## Search over biaxial strain in the (010) plane for a prescribed volume per atom of CoPbH3 (Cmcm)

The question is at which biaxial strain in the (010) plane the volume per atom of CoPbH3 (Cmcm) equals 11.005 Å³, to within 0.030 Å³. It is answered by r2SCAN+rVV10 calculations carried out in the unnamed plane-wave code. Runs are available only at the following settings: -1.2, 0, +1.2 and +2.4 %.

Run 1, at 0 %: 11.137 Å³. Because stretching a crystal usually gives it more volume, and the value obtained so far is too high, the search moves to -1.2 %. This run gives 10.986 Å³. The result agrees with the target of 11.005 Å³ within the tolerance. The search is complete after two runs. Interpolation between the runs gives exactly 11.005 Å³ at about -1.05 %.